A target bulk modulus among crystals of space group Cm that contain nitrogen

Among 12 crystals of space group Cm that contain nitrogen, we look for one with a bulk modulus of 206.20 GPa within 7.00 GPa, calculating the bulk modulus with PET-MAD-S 1.6 in UPET for one candidate at a time.

The following table shows the formation energy of each candidate, taken from earlier calculations.

| candidate | formation energy (eV/atom) |
|---|---|
| ScGa2N3 | -1.04 |
| Sc6AlInN8 | -1.80 |
| HfMo2N3 | -0.90 |
| Sc3AlInN5 | -1.55 |
| Zr4HfNbN6 | -1.83 |
| AlIn5As2N4 | -0.19 |
| ScGa2In3N6 | -0.56 |
| Ti2VMoN4 | -1.39 |
| TiWCN | -0.77 |
| Ga6SbAs3N2 | -0.15 |
| In6AsN5 | -0.05 |
| Al2GaPN2 | -0.88 |

Earlier results for crystals of space group Cm that contain nitrogen show that those with a higher formation energy mostly have a lower bulk modulus. This guides the choice of candidates.

The search starts at Zr4HfNbN6, whose bulk modulus is 216.14 GPa. To bring the result down, we take a crystal with a higher formation energy, namely Sc3AlInN5 at -1.55 eV/atom. Its result is 203.02 GPa. The value lies within the tolerance, so this is the crystal in question and no further candidates need checking.